We want the pressure at which the volume per atom of AlBN2 (Amm2) comes to 10.35 Å³, give or take 0.04 Å³, and we are finding it with rev-vdW-DF2 in VASP. We can carry out the calculations at 0, 1, 2 and 4 GPa, and at no other settings.

Starting from 0 GPa, we get 10.65 Å³. Our current value is too high, and pressure lowers the volume per atom. That tells us which side to search, so the next setting was 2 GPa, giving 10.13 Å³. A straight line through the last two runs reaches the target at about 1.2 GPa. The nearest setting we can use is 1 GPa, which gives 10.36 Å³. We are now within the tolerance of the target, so no further runs are needed. In total the search took three runs.